Search among crystals that contain bismuth for a specified effective hole mass

The aim of this search is to identify, among 11 crystals that contain bismuth, one whose effective hole mass equals 1.27 mₑ to within 0.05 mₑ. Each candidate was calculated individually with the unnamed plane-wave code at the r2SCAN+rVV10 level.

Each candidate's band gap is already known from earlier calculations, and the values are tabulated as follows.

```
candidate          band gap (eV)
Li2VBiO6 (R3)                1.6
SnBiSbTe4 (R-3m)             0.5
YBi3Se2O4 (Amm2)             1.9
GeBiSb3Te7 (P3m1)            0.4
BiSbTe3 (R3m)                0.5
LaBiTe2O (P4/nmm)            0.7
InGeBi3Se7 (P3m1)            0.8
Sr2NbBiO6 (Amm2)             3.4
AlGaBi2O6 (R3)               3.5
Bi3SbTe5Se (Cm)              0.5
GeBiSbTe4 (R-3m)             0.6
```

For crystals that contain bismuth, earlier calculations indicate that the effective hole mass is mostly larger where the band gap is larger. This relation informed the order in which candidates were examined.

The calculation for YBi3Se2O4, the first candidate, gives 0.55 mₑ. The result is under the target, so we moved to Sr2NbBiO6, a crystal with a larger band gap (3.4 eV). Its value is 1.29 mₑ. This crystal is therefore the one sought, and the search ends here.